## Finding a target bulk modulus among crystals that contain zinc

Goal: pick, from 12 crystals that contain zinc, a crystal with a bulk modulus of 47.29 GPa within 1.00 GPa. The bulk modulus comes from Stillinger-Weber runs in LAMMPS 22 Jul 2025, one candidate at a time. Earlier calculations give the volume per atom of each candidate, as listed below.

```
candidate    structure  volume per atom (Å³)
Zn5CdSe2S4          Cm                 21.69
Zn3Hg3Se2S4         P1                 23.43
Zn5Te2SeS2      C222_1                 23.96
Zn4TeSe2S           P1                 23.56
Zn8Te5Se2S          Pm                 25.86
Zn4HgS5          I-4m2                 20.78
Zn3HgTe4          P3m1                 29.62
Zn5Te3S2           R3m                 25.00
ZnCdHgTe3         P3m1                 31.85
Zn2CdHg3Te6         Cm                 31.87
Zn3Cd3Te5Se         Cm                 29.93
Zn2Hg3Se2S3        R3m                 24.23
```

Among crystals that contain zinc, those with a larger volume per atom mostly have a lower bulk modulus, according to earlier results. We use this to choose the next candidate.

1. We start with Zn5CdSe2S4, which gives 78.49 GPa.
2. Too high. The next choice is Zn3HgTe4, with a larger volume per atom of 29.62 Å³, and it returns 49.49 GPa.
3. A linear estimate places the target at about 30.22 Å³ in volume per atom, so we run Zn3Cd3Te5Se, whose volume per atom of 29.93 Å³ is nearest. The result is 54.27 GPa.
4. Contrary to the guiding rule, Zn3Cd3Te5Se lands further from the target. The volume per atom does not decide the outcome alone, and we go on. To bring the value down, we pick a crystal with a larger volume per atom, ZnCdHgTe3 at 31.85 Å³. It gives 46.64 GPa.

This crystal fits the target of 47.29 GPa, and the search stops here.